# Control of the lattice parameter c of SrCaSi (Pnma) by pressure

PBE calculations with the unnamed plane-wave code locate the pressure giving SrCaSi (Pnma) a lattice parameter c of 8.8449 Å (tolerance 0.0200 Å). Calculations are available only at 0, 2, 4 and 8 GPa.

At 8 GPa, the result is 8.6417 Å. With the value too low, the next step follows from physics: pressure usually shortens the lattice parameters. Hence 4 GPa, giving 8.8441 Å. This satisfies the tolerance, and the search is complete after two runs.